### Finding the strain along [0001] under uniaxial stress that sets the band gap of Si3N4 (P6_3/m)

Which strain along [0001] under uniaxial stress gives Si3N4 (P6_3/m) a band gap of 4.391 eV, within 0.010 eV? Runs with PBE in VASP 6.6.1 are used to find it. The crystal structures were relaxed with PBEsol before these calculations. Runs are available only at -1.5, -1, -0.5 and 0 %.

The first run, at 0 %, gives 4.279 eV.

The starting setting was the most extreme one available. Its value fell short of the target. Settings on the far side do not exist, so the search moved the other way. With -0.5 %, the value is 4.390 eV. The search finished after two runs. The last result is within the tolerance.